### Tuning the mean nearest-neighbour distance of Nb2W2Mo3 (R3m) by pressure

Calculations with PBEsol, done in VASP, are used to find the pressure at which the mean nearest-neighbour distance of Nb2W2Mo3 (R3m) comes to 2.6312 Å, within a tolerance of 0.0030 Å. For reference, the available settings are 0, 5, 10 and 20 GPa, and no others.

Starting at 0 GPa, the calculation gives 2.6879 Å. The current value is too high. From physics, pressure usually brings the atoms closer together, so the search steps to 5 GPa. This gives 2.6720 Å. The last two points define a straight line that meets the target at about 17.8 GPa. At 20 GPa, the closest available setting, the value is 2.6312 Å. That is close enough to the target of 2.6312 Å, and the search stops here.